We now ask which of 10 crystals with the wurtzite structure has a minimum direct gap of 2.589 eV, within 0.100 eV. The minimum direct gap is calculated with HSE06 in VASP, one candidate at a time. All structures had first been relaxed with PBE, and the calculations were then done on those structures.

For every candidate the mean atomic mass is known in advance, as listed below.

```
candidate  mean atomic mass (u)
BeTe                         68
BAs                          43
LiI                          67
CuI                          95
AlSb                         74
BeO                          13
CuCl                         49
AgCl                         72
MgSe                         52
PbS                         120
```

To choose among the candidates, we use a trend seen in earlier results for crystals with the wurtzite structure: those with a higher mean atomic mass mostly show a smaller minimum direct gap.

1. We begin with BAs, which gives 2.919 eV.
2. The result is above the target. We therefore choose a candidate with a higher mean atomic mass, namely MgSe at 52 u, and obtain 3.536 eV.
3. This result for MgSe lies further from the target, which the rule of thumb did not predict. So the mean atomic mass is only part of the picture, and we carry on. We are above the target, and a crystal with a higher mean atomic mass comes next: LiI, at 67 u. Its result is 5.362 eV.
4. For LiI, the value went the wrong way, contrary to the rule of thumb. The mean atomic mass evidently does not decide everything, and the search goes on. We are above the target, and a crystal with a higher mean atomic mass comes next: CuI, at 95 u. Its result is 2.599 eV.

That matches the target of 2.589 eV, so this is the crystal we wanted, and the search is complete after four runs.